Search over biaxial strain in the (001) plane for a target in-plane stress in GaInAs2 (P-4m2)

The search described below seeks the biaxial strain in the (001) plane at which GaInAs2 (P-4m2) has an in-plane stress of 1.2 GPa, within 0.1 GPa, with every run done with PBE in GPAW 26.7.0. Runs are available at -1.5, -0.75, +0.75 and +1.5 % and at no other settings, which means the setting in question can only be one of these.

The search begins at +0.75 %, where the result is 0.6 GPa.

It is known that more stretching needs more tensile stress. With the current value too low, this pointed the search toward +1.5 %, and the run there gave 1.2 GPa.

The result is within the tolerance of the target, which concludes the search.